**Finding a crystal with a chosen band gap among crystals that contain antimony**

This part records a search among 9 crystals that contain antimony for a band gap of 1.0 eV, within 0.1 eV. Each candidate was calculated on its own with SCAN in VASP. I took the crystal structures as relaxed with HSE06 and did not relax them again.

The mean atomic mass of each candidate was already known. I list it below.

| candidate | mean atomic mass (u) |
|---|---|
| ZnAgSbO4 (I-4) | 51.29 |
| K3SbO4 (P-43n) | 37.88 |
| Al5Ga3Sb4As4 (Cm) | 70.68 |
| Al3Ga3Sb2As3P (Cm) | 65.78 |
| Ga4SbAs3 (Pm) | 78.18 |
| Al5Ga2InSb4As4 (P1) | 73.49 |
| Ga4SbAs3 (Cmc2_1) | 78.18 |
| Al5In3Sb4As4 (Cm) | 79.13 |
| Ga4SbAs3 (P6_3mc) | 78.18 |

Among crystals that contain antimony, the earlier calculations mostly pair a higher mean atomic mass with a smaller band gap. I applied this rule only to crystals that contain antimony when choosing the next candidate.

1. First I calculated Ga4SbAs3 (Cmc2_1) and got 0.2 eV.
2. Too low. I picked Al3Ga3Sb2As3P next, with a lower mean atomic mass of 65.78 u, and obtained 1.0 eV.

That matches the target of 1.0 eV within the tolerance, which makes this crystal the one sought. The search took two runs.